Which of 8 crystals of space group Pmm2 has a band gap of 2.79 eV, within 0.10 eV? The band gap is calculated with revPBE in GPAW, one candidate at a time. The crystal structures were relaxed beforehand with PBEsol.

The following table gives the mean atomic mass, known in advance, for all candidates:

| candidate | mean atomic mass (u) |
|---|---|
| MnFeNi3Pt3 | 109.01 |
| BaHf2SnO6 | 70.90 |
| AlGaSbAs | 73.35 |
| AlGaSbP | 62.36 |
| Li2TiPbSe4 | 73.10 |
| AlGaSbN | 58.12 |
| TiPbTeO2 | 82.93 |
| BaZr2SnO6 | 53.45 |

Earlier results for crystals of space group Pmm2 show that a higher mean atomic mass mostly goes with a smaller band gap. This guides the choice among these candidates. The first candidate is AlGaSbP. Its band gap comes out at 0.38 eV. The value falls short. A lower mean atomic mass should help, so BaZr2SnO6 (53.45 u) is next. It gives 2.85 eV. Its result meets the target of 2.79 eV. This crystal is the answer.